This part of the data set asks at which share of Ti replaced by Hf the lattice parameter c of TiGe2 (Fddd) reaches 9.12 Å, within 0.01 Å. The answer comes from calculations with SevenNet-0 in SevenNet. Calculations exist at 0, 8.33, 12.5 and 25 %. Settings in between were not run.

The first run, at 0 %, gives 9.02 Å. The first run used a setting at one end of the available range, and its value came out too low. Only settings on one side of it remain, so the next run uses 12.5 %. It gives 9.07 Å. Drawing a straight line through the last two results puts the target near 25.0 %. The closest setting that can be used is 25 %, and it gives 9.12 Å. That lies close enough to the target of 9.12 Å, so no further runs are needed.